This search looks for the pressure giving Si4Ge2Sn3C5 (Cm) a lattice parameter a of 13.310 Å, with a tolerance of 0.020 Å. Each run is a PET-OMat-S calculation in UPET. We can run at 0, 1.5, 3 and 4.5 GPa and at no other settings.

First run at 3 GPa: 13.426 Å. 4.5 GPa was chosen next because pressure usually shortens the lattice parameters and the last value was too high. It comes out at 13.318 Å. Inside the tolerance, so no further runs are needed. Two runs in all.